Searching crystals that contain platinum for one with a wanted elastic constant C11

Here is how I searched the 10 crystals that contain platinum for one with an elastic constant C11 of 169.82 GPa, to within 4.00 GPa. Each elastic constant C11 was calculated separately with SevenNet-l3i5 in SevenNet. Each candidate's volume per atom was already available from earlier calculations, and the table below lists them.

| candidate | volume per atom (Å³) |
|---|---|
| FePt3Si4 (R3) | 13.854 |
| Al4CoNi2Pt (I4/mmm) | 12.727 |
| ThPtSn (half-Heusler) | 26.462 |
| CuPtSb (half-Heusler) | 19.037 |
| Fe7Pd6Pt (P4/mmm) | 14.062 |
| Co2NiPtSi8 (R3m) | 13.648 |
| InCuPtSn (F-43m) | 18.421 |
| CuPdPtSn (F-43m) | 15.990 |
| Cu2AuPt (F-43m) | 14.801 |
| Al3NiPtIr (P4mm) | 13.637 |

Earlier results for crystals that contain platinum show that those with a larger volume per atom mostly have a lower elastic constant C11, and I used this to guide the choice.

I started with InCuPtSn, whose elastic constant C11 came out at 87.75 GPa. This was too low, which called for a smaller volume per atom. I chose Al4CoNi2Pt at 12.727 Å³, and the result was 172.24 GPa. This time the result was 172.24 GPa for Al4CoNi2Pt, close enough to 169.82 GPa, and two runs had been enough.